Tuning the mean nearest-neighbour distance of ZrCl4 (P2/c) by pressure

The aim is to find the pressure that brings the mean nearest-neighbour distance of ZrCl4 (P2/c) to 2.385 Å, to within 0.001 Å. Calculations use MACE-MPA-0+D3(BJ) in MACE. The available settings are 0, 1.5, 3 and 6 GPa, and runs are limited to these.

First, at 1.5 GPa: 2.399 Å. Next comes 3 GPa, chosen because pressure usually brings the atoms closer together and the value so far is too high. This run gives 2.394 Å. The linear estimate from the last two runs is about 5.7 GPa. At 6 GPa, the nearest setting available, the result is 2.385 Å. Since this falls within the tolerance, no further run is needed.